## Finding a target minimum direct gap among crystals of four elements

The goal is to find, among 12 crystals of four elements, one with a minimum direct gap of 0.80 eV ± 0.04 eV. Each candidate is calculated with PBEsol+SOC in VASP 6.6.1. The crystal structures were relaxed beforehand with PBEsol.

The mean atomic mass of each candidate is already known:

```
candidate   structure  mean atomic mass (u)
BaAlGeH          P3m1                  59.5
GaInCdTe4         I-4                 115.3
LaLuAl2O6       P-3m1                  46.4
Mg3HgSeS3        P3m1                  56.1
Zr2HfGeS8        C222                  57.5
NaAsPI           P4mm                  63.9
CaGaInTe4         I-4                 105.0
La3Ti2N3O4      I-4m2                  51.5
Al4TeSeS2          Pm                  47.3
Zn3HgSeS3        P3m1                  71.5
KNa4AuSb2        R-3m                  71.4
GaBSbP           P3m1                  58.3
```

The choice of candidate follows a trend seen in earlier results for crystals of four elements: a higher mean atomic mass mostly comes with a smaller minimum direct gap. The search begins with Mg3HgSeS3, whose minimum direct gap is 1.18 eV. That is too high, so a crystal with a higher mean atomic mass comes next: NaAsPI, with a mean atomic mass of 63.9 u. It gives 1.15 eV. Since the value is too high, we choose KNa4AuSb2, whose mean atomic mass is higher at 71.4 u. The result is 0.92 eV. A straight line through the two latest results suggests a mean atomic mass of about 75.3 u. The next run is for Zn3HgSeS3, at 71.5 u, and gives 0.79 eV. This is the crystal the search was looking for.